I look for the share of Pb replaced by Cd that gives Pb2SeS (P4/mmm) a volume per atom of 26.512 Å³, within 0.300 Å³. Method: r2SCAN, run in GPAW 26.7.0. The available settings are 0, 25, 50, 75 and 100 %, and nothing in between.

Starting point 75 %. Result: 23.146 Å³.

Below the target. To find the direction, I add a run at 50 %. It gives 24.944 Å³.

The last two points, joined by a straight line, put the target near 28 %. Closest available: 25 %. It gives 26.448 Å³.

This result is within the tolerance, so no further runs are needed.